Determination of the biaxial strain in the (001) plane that sets the in-plane stress of CdSi2SnO6 (C2/c)

The aim is to find the biaxial strain in the (001) plane at which CdSi2SnO6 (C2/c) has an in-plane stress of -5.0 GPa, within 0.4 GPa. The in-plane stress is calculated with r2SCAN in VASP. Runs are possible only at the following settings: -2.4, -1.2, +1.2 and +2.4 %.

At +1.2 %, the first calculation yields 2.1 GPa. With the result too high, the search turns to the side indicated by physics: more stretching needs more tensile stress. Accordingly, -1.2 % is run next and returns -2.2 GPa. A straight line through the two latest results gives about -2.8 %. The nearest setting that can be used is -2.4 %. It gives -4.8 GPa. With this result inside the tolerance of the target, the search is complete.

For reference, the runs described above are listed below in order of execution.

```
strain (%)	in-plane stress (GPa)
1.2	2.1
-1.2	-2.2
-2.4	-4.8
```